Which of the crystals of space group P2_1 has the target longitudinal speed of sound?

Which of 17 crystals of space group P2_1 has a longitudinal speed of sound of 5.04 km/s, within 0.10 km/s? We calculate the longitudinal speed of sound one candidate at a time with PET-OMat-S in UPET.

We already have the mean nearest-neighbour distance for all candidates from earlier calculations. Here they are:

```
candidate	mean nearest-neighbour distance (Å)
Pd2Sb2PBr	2.566
NiMoSi2	2.385
PdRuSi2	2.467
PdPtSiGe	2.491
TiMnSi2	2.391
Ba2SnPbS4	2.804
RbBiP2Se6	2.405
FePtSi2	2.385
Ni2SiGe	2.370
Pd2Sb2PI	2.607
Pd2Sb2PCl	2.539
HfMoO4	2.083
FePdSiGe	2.371
CrWO6	1.754
WMoO6	1.821
Pd4Ge2SnPb	2.607
NiPdSi2	2.434
```

For crystals of space group P2_1, earlier calculations suggest that the mean nearest-neighbour distance and the longitudinal speed of sound tend to move in opposite directions: a larger mean nearest-neighbour distance mostly means a lower longitudinal speed of sound. That guides which candidate to try.

The search begins with Pd2Sb2PBr. Its longitudinal speed of sound is 3.96 km/s.

That is too low, so a crystal with a smaller mean nearest-neighbour distance is next: Ni2SiGe, whose mean nearest-neighbour distance is 2.370 Å. It gives 5.06 km/s.

That matches the target of 5.04 km/s, and the search ends after two runs.